The question for Ge (P4_32_12) is at which biaxial strain in the (100) plane its mean nearest-neighbour distance reaches 2.4604 Å, within 0.0020 Å. We answer it with HSE06 calculations in VASP. Keep in mind that the calculations can only be done at -1.5, 0, +1.5 and +3 %.

At 0 %, the first result is 2.4813 Å. So far the result is too high. We know that stretching a crystal usually moves its atoms apart, so that points to -1.5 % as the next setting. It gives 2.4601 Å. That result is within the tolerance, which wraps up the search after two runs.